Determination of the biaxial strain in the (0001) plane at which In2O3 (R-3c) attains a specified band gap

At which biaxial strain in the (0001) plane does the band gap of In2O3 (R-3c) come to 0.58 eV, to within 0.03 eV? This is answered here by PBE calculations using FLEUR MaX-R8.1. Calculations are available only at the settings 0, +1.2, +2.4 and +3.6 %.

Starting at 0 %, the calculation yields 0.95 eV. At the outermost setting used in the first run, the value came out too high, which leaves only the settings on one side. Of these, +2.4 % is taken next and gives 0.67 eV. The last two runs, joined by a straight line, put the target at roughly +3.2 %. The run is made at +3.6 %, the nearest available setting, and gives 0.52 eV. The results for +2.4 % and +3.6 %, two adjacent settings, bracket the target of 0.58 eV, yet neither lies within the tolerance, so no setting can be given. Of the two, +3.6 % comes closest, with 0.52 eV. The target is reached at about +3.1 % when a straight line is drawn between the two results.

The calculations referred to above are collected in the table that follows, listed in sequence.

```
strain (%)  band gap (eV)
0                    0.95
2.4                  0.67
3.6                  0.52
```